**Matching a target transverse speed of sound among crystals of the Cu3Au type that contain palladium**

The aim is to find, among 12 crystals of the Cu3Au type that contain palladium, one with a transverse speed of sound of 3.06 km/s, to within 0.05 km/s. Candidates are calculated one after another with PBEsol, using VASP. For every candidate the mean atomic mass is known in advance. It is given in the table below.

| candidate | mean atomic mass (u) |
|---|---|
| InPd3 | 108.52 |
| ZrPd3 | 102.62 |
| MgPd3 | 85.89 |
| CoPd3 | 94.55 |
| Co3Pd | 70.80 |
| Cu3Pd | 74.26 |
| Pd3Pb | 131.62 |
| Ni3Pd | 70.62 |
| PdIr3 | 170.77 |
| PdRh3 | 103.79 |
| TiPd3 | 91.78 |
| AgPd3 | 106.78 |

To choose among the candidates, we use what earlier results show for crystals of the Cu3Au type that contain palladium: a higher mean atomic mass mostly comes with a lower transverse speed of sound.

1. For CoPd3, the first candidate, the result is 2.62 km/s.
2. The result is too low. We move to a crystal with a lower mean atomic mass, Ni3Pd (70.62 u), which gives 3.08 km/s.

So this crystal meets the target 3.06 km/s, and no further candidates need to be checked.